## Search among crystals that contain aluminium for a target refractive index

Runs with PBEsol in the unnamed plane-wave code are used to find a crystal with a refractive index of 2.484, within 0.040. There are 11 crystals that contain aluminium to choose from, and they are calculated one at a time. Earlier calculations give the minimum direct gap for every candidate. They are listed below.

```
candidate   structure  minimum direct gap (eV)
Al2GaAsP2        Imm2                      1.5
MgAlGaSe4         I-4                      2.2
Li3AlGa2O6      P-31m                      4.7
YAl4N5           C2/m                      2.3
AlBiS3            R3c                      1.7
Sc4AlInN6        C2/m                      1.6
AlGa4P5           R3m                      1.7
LiAl2AgSe4        I-4                      2.0
AlB5As2P4          Cm                      1.3
Al4CN2O         I-42m                      2.4
AlCuS2           R-3m                      2.0
```

Among crystals that contain aluminium, a larger minimum direct gap mostly goes with a lower refractive index. The search uses this to pick candidates.

The first run is for AlB5As2P4. It gives 3.198.

Too high a value calls for a larger minimum direct gap. The next candidate is Al4CN2O, at 2.4 eV. The result is 2.262.

The value is below the target. The next candidate should have a smaller minimum direct gap. LiAl2AgSe4 has 2.0 eV, and it gives 2.475.

The target of 2.484 is reached within the tolerance. This crystal is the answer, found after three runs.